## Which of the crystals of space group P2_1/m has the wanted density?

Which of 13 crystals of space group P2_1/m has a density of 8.2 g/cm³, within 0.3 g/cm³? The density is calculated with PBEsol in Quantum ESPRESSO, one candidate at a time. The following table gives the mean atomic mass, which is known in advance for all candidates:

| candidate | mean atomic mass (u) |
|---|---|
| ZrHfCN | 74 |
| HfTaNbN3 | 82 |
| Sc2InN3 | 41 |
| Zr2TiN3 | 45 |
| Ti2NiPtSi2 | 68 |
| ZrVSi2 | 50 |
| Si2SnN4 | 33 |
| SrSO3 | 34 |
| RbHO | 34 |
| KHS | 24 |
| ZrNbMoN3 | 54 |
| Na2H3CO4F | 13 |
| Ni2SiGe | 55 |

In earlier results for crystals of space group P2_1/m, crystals with a higher mean atomic mass mostly show a higher density. That is the rule used here to select candidates. First, ZrVSi2 is calculated, giving 5.4 g/cm³. That is too low, so the next candidate should have a higher mean atomic mass: Ti2NiPtSi2, with 68 u. It gives 8.2 g/cm³. Here the search ends, since this is the crystal we wanted.